# Adjusting the biaxial strain in the (0001) plane to give BN (P6_3/mmc) a chosen volume per atom

Here I looked for the biaxial strain in the (0001) plane that gives BN (P6_3/mmc) a volume per atom of 8.859 Å³, allowing a deviation of 0.030 Å³. All runs used rev-vdW-DF2 in VASP. Keep in mind that we can only run the calculations at -3, -2, -1 and 0 %, so the answer has to be one of those settings.

Starting at −2 %, the value is 8.529 Å³. The current result is too low, and stretching a crystal usually gives it more volume. Putting those two together, the next setting to try was −1 %. It gave 8.701 Å³. A straight line through the last two runs reaches the target at about −0.1 %. The nearest setting available is 0 %, which gives 8.871 Å³. That is within the tolerance, so the search stops here.